LiZnP (half-Heusler): finding the strain along [111] under uniaxial stress that gives the wanted volume per atom

Using PBEsol in CP2K, I searched for the strain along [111] under uniaxial stress at which LiZnP (half-Heusler) has a volume per atom of 15.28 Å³, to within 0.01 Å³. The available runs cover -2.25, -1.5, -0.75 and 0 % and nothing in between.

My first calculation is at 0 %. It gives 15.35 Å³.

At this point the value was too high, and it is known that stretching a crystal usually gives it more volume. Following that, I tried -0.75 %, which gave 15.28 Å³.

This lies close enough to the target of 15.28 Å³, and I stopped after two runs.